# Finding the pressure at which VAsBr (Cmmm) reaches a chosen lattice parameter c

This part asks at which pressure the lattice parameter c of VAsBr (Cmmm) comes to 3.2050 Å, with a tolerance of 0.0030 Å. To answer this, calculations were run with PBEsol in the unnamed code. No settings other than 0, 1, 2, 3 and 4 GPa can be used in the calculations.

The search starts at 0 GPa, where the result is 3.2365 Å.

The current result is too high. From physics it is known that pressure usually shortens the lattice parameters. Following this, the next run used 1 GPa and gave 3.2200 Å.

Following a straight line through the last two points, the target should be reached at about 1.9 GPa. At 2 GPa, the closest setting available, the result is 3.2044 Å.

This result is close enough to the target of 3.2050 Å, and the search stops after three runs.